The search covers 12 crystals that contain hafnium, and ends when a candidate with a heat capacity at 300 K of 23.0 J/(K·mol of atoms), within 0.2 J/(K·mol of atoms), is found. Each PET-OMAD-S calculation is done in UPET.

The candidates and their mean nearest-neighbour distance, taken from earlier calculations, are shown below.

```
candidate   structure  mean nearest-neighbour distance (Å)
HfSnO4         I4_1md                                2.068
HfTaN2          P-3m1                                2.239
HfPdSi           Pnma                                2.549
HfNi2Sn       Heusler                                2.685
Hf3NbC4         Pm-3m                                2.282
HfTi2CN2       I4/mmm                                2.107
HfBeSi       P6_3/mmc                                2.341
HfSn3O8          Immm                                2.068
HfZn3      Cu3Au type                                2.820
HfNiSi           Pnma                                2.448
HfAlB4           Pmmm                                1.976
HfAl3      Cu3Au type                                2.868
```

The choice is guided by earlier results for crystals that contain hafnium: in these, the heat capacity at 300 K is mostly higher where the mean nearest-neighbour distance is larger. The search starts with HfAlB4, which gives 16.4 J/(K·mol of atoms). This is too low, so a crystal with a larger mean nearest-neighbour distance is tried next: HfNi2Sn, whose mean nearest-neighbour distance is 2.685 Å. It gives 24.9 J/(K·mol of atoms). A straight line through the last two results puts the target at a mean nearest-neighbour distance of about 2.527 Å. Of the candidates left, HfPdSi comes nearest (2.549 Å), and it gives 23.1 J/(K·mol of atoms). With this result the crystal sought has been found, and the search ends.